For Ta (diamond), we search for the isotropic strain that gives a shortest interatomic distance of 2.605 Å, with a tolerance of 0.002 Å. The calculations use PBEsol in the unnamed plane-wave code. The available settings are 0, +0.14, +3.28 and +5.01 %. Nothing in between can be computed.

The first setting is 0 %, which gives 2.600 Å. It helps to remember that stretching the lattice lengthens the bonds. Our value is too low, so +3.28 % is the next setting on the right side, and it gives 2.686 Å. The linear estimate from the last two runs is about +0.19 %. At +0.14 %, the nearest available setting, we get 2.604 Å. At +0.14 % the value is 2.604 Å, which is close enough to 2.605 Å. This took three runs.